We want the volume per atom of GaAlAs2 (P-4m2) to be 22.750 Å³, within 0.008 Å³. The question is which strain along [001] under uniaxial stress gives this. Calculations with GFN1-xTB in tblite answer it. Only the following settings can be computed: -0.8, 0, +0.8 and +1.6 %.

We start at 0 %. The result is 22.802 Å³.
We have a value that is too high. It is known that stretching a crystal usually gives it more volume. This points to −0.8 % as the next setting. That run gives 22.749 Å³.
This is within the tolerance, so the search ends.